# On the pressure required for a prescribed lattice parameter a of Li3Sb (P6_3/mmc)

We determine the pressure at which the lattice parameter a of Li3Sb (P6_3/mmc) reaches 4.4637 Å to within 0.0080 Å, using PBE+D3 calculations performed with SIESTA 5.4.2. In the present work, only the settings 0, 1.5, 3 and 4.5 GPa were accessible to calculation.

The first run, at 0 GPa, gives 4.6255 Å. The value obtained so far is too high. Since pressure usually shortens the lattice parameters, the next run used 3 GPa, which gave 4.5139 Å. A linear estimate from the last two runs gives about 4.3 GPa. The nearest setting that can be used is 4.5 GPa, yielding 4.4683 Å. This value lies within the tolerance, and the search therefore ends after three runs.

A summary of all runs, arranged in the order in which they were made, is provided below.

| pressure (GPa) | a (Å) |
|---|---|
| 0 | 4.6255 |
| 3 | 4.5139 |
| 4.5 | 4.4683 |